Screening point defects in crystals that contain magnesium for a target maximum gap near the Fermi level

Among 10 point defects in crystals that contain magnesium, we want one with a maximum gap near the Fermi level of 4.5 eV, accepting a deviation of up to 0.1 eV. The candidates are run one by one with PBE in the unnamed plane-wave code. For each candidate, the distance to the site's neighbours is known from previous calculations, as listed below.

\begin{tabular}{lrrr}
\hline
candidate & crystal structure & defect & mean distance to neighbours (Å) \\
\hline
MgO & wurtzite & 2.78\% N & 2.064 \\
MgZn5O6 & Cm & Al-doped, cell of 36 atoms & 1.814 \\
MgHfSi2O7 & C2 & Al-doped, cell of 33 atoms & 1.788 \\
Mg4CdO5 & I4/m & B-doped, cell of 40 atoms & 2.033 \\
MgZn2Cd2S5 & R3m & Se-doped, cell of 40 atoms & 2.518 \\
Mg2ZnCdO4 & Amm2 & In-doped, cell of 32 atoms & 2.101 \\
MgZnCd2S2O2 & Amm2 & N-doped, cell of 32 atoms & 1.979 \\
Mg3SbAs & Pmm2 & Na-doped, cell of 30 atoms & 3.073 \\
MgZnO2 & P-4m2 & In-doped, cell of 32 atoms & 2.125 \\
MgZn2HgTe4 & P-4m2 & Cu-doped, cell of 32 atoms & 2.612 \\
\hline
\end{tabular}

Earlier results for point defects in crystals that contain magnesium show that those with a larger distance to the site's neighbours mostly have a smaller maximum gap near the Fermi level. We use this to guide the choice of candidates. The search begins with Cu-doped MgZn2HgTe4, with a maximum gap near the Fermi level of 0.6 eV. That is too low, so the next candidate should have a smaller distance to the site's neighbours. We chose Al-doped MgHfSi2O7, whose distance to the site's neighbours is 1.788 Å, and it gives 4.5 eV. With this value inside the tolerance, the search is complete and this crystal is the answer.